Search over share of Sn replaced by Si for the target lattice parameter b of Ge5Sn3 (Amm2)

At what share of Sn replaced by Si does the lattice parameter b of Ge5Sn3 (Amm2) reach 8.310 Å, within 0.030 Å? Calculations with PET-OMat-S in UPET were used to find out. Calculations are available only at the following settings: 0, 33.3, 50, 83.3 and 100 %.

The search begins at 0 %, which gives 8.642 Å.

The first run sat at one end of the available settings and its value came out too high. That leaves only the settings on one side, so the next run uses 50 %, which gives 8.327 Å. The search is finished: the result lies within the tolerance, reached in two runs.